The task is to find a biaxial strain in the (001) plane for GaB2N3 (Imm2). At that biaxial strain in the (001) plane, the in-plane stress should be 8.83 GPa, within 0.90 GPa. Calculations with PBEsol in VASP answer this. The settings at which a calculation may be performed are restricted to -1.6, -0.8, +0.8 and +1.6 %.

The first run is at -0.8 %. It gives -4.78 GPa. So far the result was too low. It is known that more stretching needs more tensile stress. That pointed to +0.8 % as the next setting. The run gave 4.51 GPa. Draw a straight line through the last two results. It meets the target near +1.54 %. The closest setting is +1.6 %, which gives 8.76 GPa. This is within the tolerance. The search ends here.